Tuning the minimum direct gap of ZnS (R3m) by pressure

Aim: the pressure that brings the minimum direct gap of ZnS (R3m) to 2.952 eV, within 0.030 eV. Method: BLYP+U in VASP 6.6.1. Before these calculations, I had relaxed the crystal structures with PBEsol. The protocol allows runs at 0, 3, 6 and 9 GPa and at no other settings.

I begin with a run at 0 GPa and obtain 2.759 eV.

Because the starting setting was already at the edge of the range and its result was too low, the search can only move in one direction. I take 6 GPa and obtain 3.134 eV.

A straight line through the last two runs reaches the target at about 3.1 GPa. The nearest available setting is 3 GPa, which gives 2.957 eV.

This is close enough to 2.952 eV, so no further run is needed.